Which of 10 crystals of space group P3m1 that contain hydrogen has a formation energy of 0.215 eV/atom, within 0.040 eV/atom? To find out, we calculate the formation energy for one candidate after another with PET-MAD-S 1.6 in UPET. For each candidate, the volume per atom is known from earlier work, and the table below summarises it.

| candidate | volume per atom (Å³) |
|---|---|
| CaAlSiH | 17.4 |
| BaAlGeH | 21.5 |
| ZnAg2SnH8 | 14.4 |
| AlGaInH9 | 11.4 |
| LiAgB2H8 | 10.0 |
| ZnAg2GeH8 | 13.6 |
| CuAgB2H8 | 9.4 |
| LiCuHBr | 15.0 |
| ZnAg2SiH8 | 13.7 |
| CaGaSiH | 17.0 |

Earlier results for crystals of space group P3m1 that contain hydrogen show that those with a larger volume per atom mostly have a lower formation energy, and this guides which candidate to try next. The first candidate is CaAlSiH, and its formation energy comes out as −0.459 eV/atom. Because the result is too low, we choose AlGaInH9 next, whose volume per atom of 11.4 Å³ is smaller. Its value is 0.202 eV/atom. That matches the target of 0.215 eV/atom closely enough, and this crystal is the one the search was after.